The aim is the biaxial strain in the (100) plane at which Al8Te2Se3S3 (Cm) has an effective hole mass of 0.359 mₑ (tolerance 0.005 mₑ). Runs were done with r2SCAN+D3(BJ) in VASP. The setting can only take the values -2.25, -1.5, -0.75 and 0 %.

A first run at 0 % yields 0.695 mₑ.

Result of the first run is too high, and it was taken at the outermost setting. The search therefore continues on the only side left, with -1.5 %, giving 0.375 mₑ.

Not far enough yet, so further along at -2.25 %. Result: 0.362 mₑ.

That is within the tolerance of the target, so the search stops here after three runs.